Finding the biaxial strain in the (001) plane that gives Pt2Si (I4/mmm) a chosen in-plane stress

In this search, the setting that changes is the biaxial strain in the (001) plane, and the goal is an in-plane stress of 3.2 GPa for Pt2Si (I4/mmm), within 0.4 GPa. All runs use PBEsol in Quantum ESPRESSO 7.5. It helps to keep in mind that the calculations cover just -1, -0.5, +0.5 and +1 %, and nothing beyond these settings.

A first calculation at -0.5 % yields -1.9 GPa.

With the current result too low, physics offers a clear hint: more stretching needs more tensile stress. Following that hint, the search moves to +0.5 %, which gives 1.7 GPa.

If the result changed in a straight line, the target would lie at about +0.92 %. The run at +1 %, the nearest available setting, gives 3.2 GPa.

The value now falls within the accepted range around the target, so the search is complete after three runs.